A crystal with a target maximum atomic spin moment among crystals of space group R-3

Which of 12 crystals of space group R-3 has a maximum atomic spin moment of 2.769 μB, within 0.050 μB? I calculated the maximum atomic spin moment for one candidate at a time, using rVV10 in the unnamed code.

Below is the mean nearest-neighbour distance of each candidate, taken from earlier calculations.

| candidate | mean nearest-neighbour distance (Å) |
|---|---|
| CrSiTe3 | 2.56 |
| La2MgMnO6 | 2.04 |
| VCl3 | 2.39 |
| Li2ReCl6 | 2.41 |
| CrBr3 | 2.53 |
| MnSbS3 | 2.43 |
| La2MnCdO6 | 2.06 |
| Na2ReCl6 | 2.47 |
| Cu2ReCl6 | 2.27 |
| MnGeTe3 | 2.66 |
| Ag2ReCl6 | 2.44 |
| CrI3 | 2.75 |

Earlier results for crystals of space group R-3 point to a rule that holds for most of them: a larger mean nearest-neighbour distance goes with a larger maximum atomic spin moment. The candidates were picked on that basis. For La2MnCdO6, the first candidate, the result is 2.525 μB. The result is below the target, so I took Cu2ReCl6, with a larger mean nearest-neighbour distance of 2.27 Å. It gives 1.665 μB. Against the rule of thumb, Cu2ReCl6 moved the value away from the target. The mean nearest-neighbour distance evidently does not decide alone. I continued from there. Since the value is too low, the next choice is MnGeTe3, whose mean nearest-neighbour distance is larger at 2.66 Å. The result is 3.590 μB. A linear estimate through the last two results puts the mean nearest-neighbour distance at about 2.49 Å. The nearest remaining crystal, Na2ReCl6 at 2.47 Å, gives 1.786 μB. The linear estimate from the last two results is a mean nearest-neighbour distance of about 2.57 Å. The closest remaining candidate is CrSiTe3, at 2.56 Å, giving 3.004 μB. The last two results give a linear estimate of about 2.54 Å for the mean nearest-neighbour distance. Among the remaining candidates, CrBr3 is nearest at 2.53 Å. It gives 2.767 μB. That meets the target of 2.769 μB, and the search stops after six runs.